### Going through crystals that contain lutetium for one with the wanted shear modulus

We want a crystal with a shear modulus of 59.2 GPa, within 2.0 GPa, from a list of 11 crystals that contain lutetium. Method: PET-OMAD-S, program: UPET 0.3.1, one candidate per run. Each candidate's mean nearest-neighbour distance is known from previous calculations and listed below.

```
candidate     structure  mean nearest-neighbour distance (Å)
LuYPt2Sb2         P-4m2                               2.8069
LuNi2Sn         Heusler                               2.7351
LuCu2Si2         I4/mmm                               2.4527
LuTaO4             C2/c                               1.9613
LuHf2B6            R-3m                               2.0479
NaLuS2             R-3m                               2.7283
Lu2Ga3In3          Pmm2                               2.9725
LuHg          CsCl type                               3.1096
LuAuSn     half-Heusler                               2.8454
LuMg3Sc2          P-3m1                               3.0991
LuPd3        Cu3Au type                               2.8448
```

Among crystals that contain lutetium, a larger mean nearest-neighbour distance mostly goes with a lower shear modulus in earlier results. We use that to guide the choice.

First candidate: LuHg, with a shear modulus of 28.5 GPa. That falls short. Trying a smaller mean nearest-neighbour distance with LuAuSn (2.8454 Å) gives 38.2 GPa. Too low, so we chose LuNi2Sn, with a smaller mean nearest-neighbour distance of 2.7351 Å. It gives 43.3 GPa. Linear estimate: a mean nearest-neighbour distance of about 2.3912 Å. The nearest remaining candidate is LuCu2Si2 at 2.4527 Å, which gives 58.7 GPa. That matches 59.2 GPa within the tolerance, so this is our crystal.